To find the biaxial strain in the (001) plane at which TiTa2NbC4 (P2/m) has a density of 10.301 g/cm³, within 0.010 g/cm³, a series of PET-MAD-S 1.6 calculations was run in UPET. Only the settings -0.75, 0, +0.75 and +1.5 % were available for the runs.

The search begins at -0.75 %, with a result of 10.578 g/cm³. At this point the result is too high. It is known that stretching a crystal usually lowers its density. This points the search toward 0 %, where the value is 10.484 g/cm³. According to a straight line through the previous two runs, the target lies at about +1.46 %. At +1.5 %, the setting closest to this, the calculation gives 10.297 g/cm³. The value is close enough to the target, and the search ends after three runs.